## Which value of the share of P replaced by N gives TaNbP2 (C2) the wanted mean nearest-neighbour distance

At which share of P replaced by N does the mean nearest-neighbour distance of TaNbP2 (C2) come to 2.524 Å, within 0.020 Å? We answered this with PET-OMAD-S calculations in UPET. Only 0, 33.3, 66.7, 83.3 and 100 % are available as settings for the runs.

A first calculation at 83.3 % yields 2.203 Å. Since the result is too low, we tried 100 % to see the trend. It gives 2.201 Å. Since the result moved away from the target, we tried 66.7 % instead. It gives 2.261 Å. The value moved toward the target but did not reach it. The next run, at 33.3 %, gives 2.384 Å. The step was in the right direction but too short. A run at 0 % gives 2.512 Å. The result is close enough to 2.524 Å, so no further runs were needed.